# A screen of crystals of space group R32 by density

Among 12 crystals of space group R32, we look for one with a density of 5.289 g/cm³, within 0.300 g/cm³, calculating each candidate separately with PBEsol in VASP.

Already available for all candidates is the mean atomic mass, shown in the table.

```
candidate   mean atomic mass (u)
HfNb5N6                     60.6
LiTa2AgO6                   57.3
LaFe2SbO6                   46.8
SrTiAl2O6                   28.5
PrSc3B4O12                  25.6
YAl2GaO6                    30.9
SrZrAl2O6                   32.9
SrHfAl2O6                   41.6
Au10SbAs                   180.5
Co5Mo3                      72.8
KBe2BCl2O3                  20.8
Pb5P                       177.8
```

For crystals of space group R32, earlier results suggest that the mean atomic mass and the density tend to rise together. Candidates with a higher mean atomic mass are therefore expected to have a higher density.

1. We start with KBe2BCl2O3, which gives 2.120 g/cm³.
2. Since the value is too low, we turn to HfNb5N6, with a higher mean atomic mass of 60.6 u. The result is 9.527 g/cm³.
3. A linear estimate from the last two results places the target near a mean atomic mass of 37.8 u. The closest remaining candidate is SrHfAl2O6 (41.6 u), which yields 6.818 g/cm³.
4. A linear estimate based on the last two results points to a mean atomic mass of about 30.9 u, and YAl2GaO6, the nearest remaining candidate at 30.9 u, yields 5.286 g/cm³.

This crystal is the one that was looked for, and the search ends here.